We look for the strain along [100] under uniaxial stress that brings the mean nearest-neighbour distance of MnNiF4 (Cmmm) to 2.0509 Å within 0.0002 Å, calculating with PET-OMat-S in UPET 0.3.1. We can perform runs at -2.4, -1.6, -0.8 and 0 %, but at no other settings.

Starting at 0 %, the result is 2.0513 Å. The present result is too high, and stretching a crystal usually moves its atoms apart. This points to -0.8 % as the next setting. There the value comes out at 2.0503 Å. Settings -0.8 % and 0 % are adjacent, and their results enclose the target of 2.0509 Å. Both miss it by more than the tolerance. The best available choice is 0 %, which gives 2.0513 Å. A straight line between the two points crosses the target near -0.32 %.